Using r2SCAN in GPAW, we determine at which biaxial strain in the (001) plane the strain normal to the plane of Ge3As4 (I-43d) comes to 1.5 %, within 0.2 %. The runs were limited to -1.6, -0.8, +0.8 and +1.6 %, and any answer has to be chosen from among these settings.

At -0.8 %, the starting point, the result is 1.1 %.

Because a crystal that is stretched in a plane usually gets thinner across it, a result that is too low tells us which side to search on. The next run uses -1.6 % and gives 2.0 %.

Here the target falls in a gap. The results for the neighbouring settings -1.6 % and -0.8 % lie on either side of 1.5 %, and neither is within the tolerance. The nearest is -0.8 %, which gives 1.1 %. A linear estimate between the two places the target at roughly -1.16 %.